Tuning the density of AlP (zinc blende) by adjusting the share of Al replaced by B

We want to find the share of Al replaced by B at which AlP (zinc blende) has a density of 2.60 g/cm³, allowing a tolerance of 0.03 g/cm³. The calculations use PBE in VASP. We were able to run the calculations at 0, 25, 50, 75 and 100 %, and at no other settings.

At 25 %, the starting point, the result is 2.44 g/cm³. The first value is too low. A run at 50 % is needed to establish the direction, and it gives 2.59 g/cm³. This lies within the tolerance, which completes the search.